The question now is at which pressure the mean nearest-neighbour distance of Sc2AlIn3N6 (P1) reaches 2.026 Å, to within 0.001 Å. I answer it with PBEsol calculations in SIESTA. The runs I have available cover 0, 2.5, 5 and 7.5 GPa and nothing in between.

At 7.5 GPa I obtain 1.996 Å. I have a value that is too low. Because pressure usually brings the atoms closer together, the next setting to try is 5 GPa, and it yields 2.005 Å. The linear estimate from the last two runs is about -0.8 GPa. The nearest setting I can use is 0 GPa, and there I obtain 2.026 Å. This is close enough to the target of 2.026 Å, and the search ends after three runs.